Which of 9 films that contain silicon has an ionisation energy of 6.62 eV, within 0.09 eV? The ionisation energy is calculated with PBEsol in CP2K, one candidate at a time. All structures used here had first been relaxed with PBE.

Earlier calculations provide the band gap for every candidate, as listed in the table.

| candidate | crystal structure | film | band gap (eV) |
|---|---|---|---|
| Si2GeN4(010) | P2_1/m | 4.5 Å | 0.58 |
| HfTi2Si3C6(010) | Cm | 14.5 Å | 0.48 |
| SiGeO4(010) | Cc | 8.9 Å | 1.26 |
| Si5PbC6(10-10) | P31m | 9.6 Å | 1.57 |
| MgSiO3(11-20) | R3c | 4.9 Å | 3.07 |
| SiO2(010) | Cc | 8.8 Å | 1.79 |
| Si4GeC3(010) | Cm | 8.1 Å | 0.54 |
| Si2SO3(0001) | – | 7 Å, S at the surface | 2.70 |
| Si2Ge3Sn(11-20) | P3m1 | 4.1 Å, H-capped | 1.94 |

Since earlier results for films that contain silicon show a larger band gap mostly going with a higher ionisation energy, the band gap is used to guide the choice.

The search starts with Si5PbC6(10-10), which gives an ionisation energy of 6.05 eV.

With the value too low, a candidate with a larger band gap follows. SiO2(010), whose band gap is 1.79 eV, gives 6.68 eV.

With a value of 6.68 eV, SiO2(010) meets the target of 6.62 eV, after two runs in total.